This search finds the strain along [1-100] under uniaxial stress for which CuAu3Sn4 (P-3m1) reaches a volume per atom of 21.85 Å³, with a tolerance of 0.01 Å³. Runs use PET-MAD-S 1.6 in UPET. Calculations can be set up at 0, +0.8, +1.6 and +2.4 % and at no other settings.

The search begins at +1.6 %, with a result of 21.93 Å³. The value is too high. Since stretching a crystal usually gives it more volume, the next run uses +0.8 %, which gives 21.89 Å³. A straight-line estimate gives about 0.00 %. The nearest setting, 0 %, yields 21.85 Å³. The target is met within the tolerance, which ends the search.

The table gives every run from the preceding steps, ordered as they were performed.

```
strain (%),volume per atom (Å³)
1.6,21.93
0.8,21.89
0,21.85
```